We seek, among 10 films that contain arsenic, a crystal whose electron affinity is 4.34 eV, to within 0.06 eV. Candidates are calculated one after another with PBE in VASP.

The following table gives the band gap of the candidates. The values come from earlier calculations.

| candidate | crystal structure | film | band gap (eV) |
|---|---|---|---|
| GaIn4Sb3As2(11-20) | R3m | 9.0 Å | 0.66 |
| Y4CdAs4S(11-20) | R3m | 6.8 Å | 0.76 |
| Al3GaSb3As(11-20) | R3m | 10.8 Å | 0.58 |
| Al3Ga2AsP4(11-20) | R3m | 3.9 Å | 2.03 |
| Ga2BAs3(100) | Imm2 | 5.7 Å | 0.22 |
| Ga2SbAs(11-20) | P3m1 | 8.4 Å | 1.08 |
| Al5Ga5In5As9P6(010) | – | 10 Å, P at the surface | 0.83 |
| Ga3AsP2(11-20) | P3m1 | 5.9 Å | 0.45 |
| AlInSbAs(11-20) | P3m1 | 19.7 Å | 0.41 |
| SrZn2As2(11-20) | P-3m1 | 4.3 Å | 1.33 |

Among films that contain arsenic, a larger band gap has in earlier results mostly gone together with a smaller electron affinity. The search draws on this tendency.

A first calculation for Al5Ga5In5As9P6(010) gives an electron affinity of 4.27 eV.

The value lies below the target. A smaller band gap is called for, and Y4CdAs4S(11-20), at 0.76 eV, gives 3.38 eV.

The result for Y4CdAs4S(11-20) moved away from the target, against the rule of thumb. The band gap is evidently not all that counts. The search continues. The next candidate, Ga2BAs3(100), has a smaller band gap of 0.22 eV, since the last result was too low. It gives 4.77 eV.

The straight line through the previous two results points to a band gap of about 0.39 eV. The nearest candidate left is AlInSbAs(11-20), whose band gap is 0.41 eV. The result is 4.38 eV.

The result falls within the tolerance around the target. This crystal is therefore the one looked for, found after four runs.